We look for the pressure at which the lattice parameter a of BaSn2AsP (P4mm) reaches 5.093 Å, within 0.009 Å, using r2SCAN in VASP 6.6.1. Runs can only be done at 0, 1.5, 3 and 6 GPa.

First, at 3 GPa: 5.049 Å. Next comes 1.5 GPa, chosen because pressure usually shortens the lattice parameters and the value so far is too low. This run gives 5.099 Å. That is close enough to the target of 5.093 Å, and the search stops here. Exactly 5.093 Å should lie near 1.68 GPa, by interpolation between the runs.